Which strain along [100] under uniaxial stress gives HfTi2CN2 (Imm2) a uniaxial stress of -3.991 GPa? A deviation of up to 0.400 GPa is accepted. The uniaxial stress is calculated with PET-MAD-S 1.6 in UPET 0.3.1. Calculations can be done for -1, -0.5, +0.5 and +1 % and for no other setting.

A first calculation at +0.5 % gives 1.784 GPa. The value so far is too high. Since more stretching needs more tensile stress, the next setting is -1 %. It gives -3.928 GPa. The target is -3.991 GPa, and this result lies within the tolerance. We stop here.